This section searches 12 crystals that contain magnesium for a crystal with a minimum optical phonon frequency of 279.5 cm⁻¹, allowing a deviation of 8.0 cm⁻¹. Calculations with r2SCAN in the unnamed code are carried out for one candidate after another. For each candidate, the bulk modulus has already been calculated. These values are given in the table that follows.

```
candidate,structure,bulk modulus (GPa)
MgSiO3,R3c,243.5
MgZn,Pmma,57.8
Mg2Zn2SeS3,P3m1,65.0
Ba2MgTeO6,Fm-3m,126.0
MgTe,NiAs type,50.2
Mg3ZnSe4,P-43m,53.0
MgZn3O4,P3m1,143.2
MgAuSn,P6_3mc,65.1
Y3MgN,Pm-3m,75.2
Mg2ZnCdO4,Amm2,114.9
Mg2SiGeO6,R3,199.2
Mg2GeO4,P-3m1,119.5
```

Among crystals that contain magnesium, a higher bulk modulus has mostly gone with a higher minimum optical phonon frequency in earlier results, and the search makes use of this.

The first calculation is made for Mg2Zn2SeS3 and yields 46.7 cm⁻¹. This is too low, so the next candidate should have a higher bulk modulus: MgSiO3, with 243.5 GPa. It gives 283.0 cm⁻¹. This crystal meets the target of 279.5 cm⁻¹ within the tolerance, and the search ends after two runs.